Selection of a crystal from crystals of three elements by its minimum direct gap

Which of 10 crystals of three elements has a minimum direct gap of 4.42 eV, within 0.20 eV? This was determined by calculating the minimum direct gap of one candidate at a time in VASP 6.6.1 with HSE06. The crystal structures had been relaxed beforehand with PBE, a different method from the one used here. The known values of mean atomic mass for all candidates are given in the following table.

```
candidate  structure  mean atomic mass (u)
YScO3           P3m1                    36
Hf2GeN4       P2_1/m                    69
TiSnO4         I-4m2                    38
Cs3TiF7       P4/mbm                    53
Cd2SnO4         Pbam                    58
Cd4Te3Se       P-43m                   114
Na3ScCl6      P2_1/c                    33
ZnSiN2        Pna2_1                    30
Hf2GeO6           C2                    58
ScAlSb2          R3m                    79
```

The choice was guided by a trend seen in earlier results for crystals of three elements: a higher mean atomic mass mostly comes with a smaller minimum direct gap.

1. A first calculation for Hf2GeN4 yields 2.57 eV.
2. To bring the result up, TiSnO4 was tried, having a lower mean atomic mass of 38 u. It gives 4.21 eV.
3. From a straight line through the two most recent results, a mean atomic mass of about 34 u is expected to meet the target. Na3ScCl6, with 33 u, is nearest among those left and yields 5.68 eV.
4. Too high a value is obtained, so the search moves to a higher mean atomic mass. YScO3, at 36 u, gives 5.62 eV.

No crystal meeting the criterion was identified in four runs. The required mean atomic mass is estimated to lie between 36 u and 38 u, judging from the results obtained and the rule followed in the search. None of the candidates not yet computed has a value in that range. The best result was recorded for TiSnO4: 4.21 eV.